Adjusting biaxial strain in the (11-20) plane to reach a chosen density for ScFeBi2O6 (R3)

This search looks for the biaxial strain in the (11-20) plane giving ScFeBi2O6 (R3) a density of 7.295 g/cm³, with a tolerance of 0.010 g/cm³. Each run is a PET-OMat-S calculation in UPET. We can run at 0, +1, +2 and +3 % and at no other settings.

Starting at 0 %, the result is 7.579 g/cm³.

Current result too high. Physically, stretching a crystal usually lowers its density. That points towards +2 %, which returns 7.393 g/cm³.

By a linear estimate the target sits at about +3.1 %, so the next run is at the nearest available setting, +3 %. Result: 7.294 g/cm³.

That is within the tolerance of the target, so the search stops here after three runs.